The question to be answered is which of 11 crystals that contain nitrogen has a minimum direct gap of 2.10 eV, within 0.20 eV. The minimum direct gap is calculated for one candidate at a time with G0W0@PBEsol in VASP. Prior to these calculations, each crystal structure was relaxed with PBEsol. The mean atomic mass of each candidate is already known and is listed below.

| candidate | structure | mean atomic mass (u) |
|---|---|---|
| AlBN2 | P3m1 | 16.5 |
| SiGeN2O | Cm | 28.9 |
| ScGaN2 | P-6m2 | 35.7 |
| AgCNO | R3m | 37.5 |
| GaN | zinc blende | 41.9 |
| AlBN2 | C2 | 16.5 |
| GaAlN2 | Pmn2_1 | 31.2 |
| ScN | P6_3/mmc | 29.5 |
| MgBe2N2 | P-3m1 | 14.1 |
| YScGaN3 | P3m1 | 40.9 |
| ScInN2 | Cm | 46.9 |

Among crystals that contain nitrogen, a higher mean atomic mass has mostly been found to go with a smaller minimum direct gap. The choice of candidates is guided accordingly.

The first candidate chosen is MgBe2N2. Its minimum direct gap is calculated as 6.82 eV. As the result is too high, GaN is taken next, its mean atomic mass of 41.9 u being higher. The calculation gives 2.92 eV. Since the result exceeds the target, the next candidate should have a higher mean atomic mass. ScInN2 is chosen (46.9 u), and 2.27 eV is obtained. This meets the target: ScInN2 gives 2.27 eV.